**Searching over the strain along [11-20] under uniaxial stress for a target volume per atom in TaSe2 (P6_3/mmc)**

At what strain along [11-20] under uniaxial stress does the volume per atom of TaSe2 (P6_3/mmc) reach 22.80 Å³, to within 0.02 Å³? We answer this with calculations using rVV10 in the unnamed plane-wave code. The runs are restricted to -3, -2, -1 and 0 %, and no other settings can be used.

The first calculation is made at 0 % and gives 23.06 Å³.

At this stage the value is too high. We know that stretching a crystal usually gives it more volume, so we move to −2 % and obtain 22.80 Å³. This is within the tolerance, so the search stops here.